For GeSnO2 (P4/nmm), the density should come to 6.095 g/cm³, within 0.010 g/cm³, and the task is to find the biaxial strain in the (001) plane that does this. Calculations are made with r2SCAN+rVV10 in VASP. Runs are possible only at the following settings: -0.8, 0, +0.8 and +1.6 %.

At 0 % the result is 6.029 g/cm³. The value so far is too low. Since stretching a crystal usually lowers its density, the next run moves to -0.8 %, which gives 6.099 g/cm³. This meets the target of 6.095 g/cm³ within the tolerance, which ends the search.